This study searches among 12 crystals that contain barium for one with a maximum zone-centre phonon frequency without LO shift of 156.6 cm⁻¹, to within 30.0 cm⁻¹, calculating candidates one by one with PBE+D3 in CP2K. Previous calculations supply the mean nearest-neighbour distance of all candidates, as shown in the table below.

\begin{tabular}{lrr}
\hline
candidate & structure & mean nearest-neighbour distance (Å) \\
\hline
BaCa3O & Pm-3m & 2.8742 \\
Ba2SbPO6 & Fm-3m & 2.0566 \\
BaAl4 & I4/mmm & 2.8546 \\
Ba2Ag2AsP & P-6m2 & 2.9058 \\
BaGaGeH & P3m1 & 2.1712 \\
BaLi2 & P6/mmm & 3.3597 \\
Ba2O3 & I4\_1md & 2.2091 \\
Ba2Ag2BiP & P-6m2 & 3.0080 \\
BaLi4Se2I2 & P4/mmm & 2.7473 \\
BaSi2 & CdI2 type & 2.7161 \\
BaAu2Se2 & I4/mmm & 2.9126 \\
BaLiBi & P-62m & 3.3295 \\
\hline
\end{tabular}

Earlier results for crystals that contain barium show that those with a larger mean nearest-neighbour distance mostly have a lower maximum zone-centre phonon frequency without LO shift. This trend guides the choice of the next candidate.

The first candidate is BaCa3O, and its maximum zone-centre phonon frequency without LO shift comes out as 212.7 cm⁻¹.

As the result exceeds the target, we turn to a crystal with a larger mean nearest-neighbour distance, namely BaAu2Se2 (2.9126 Å), which yields 146.9 cm⁻¹.

That value is close enough to the target of 156.6 cm⁻¹, so this crystal is the one sought.